**Dependence of the density of BaSrTi2O6 (P4/mmm) on biaxial strain in the (100) plane**

Problem: find the biaxial strain in the (100) plane at which the density of BaSrTi2O6 (P4/mmm) reaches 5.73 g/cm³ within 0.01 g/cm³. The density is calculated with PBEsol in Quantum ESPRESSO. Calculations are available only at the following settings: -0.75, 0, +0.75 and +1.5 %.

Run 1: at 0 %, result 5.67 g/cm³. The current result is too low, and stretching a crystal usually lowers its density. The search therefore moves to -0.75 %. Result: 5.73 g/cm³. With this result the target of 5.73 g/cm³ is reached within the tolerance, and the search stops.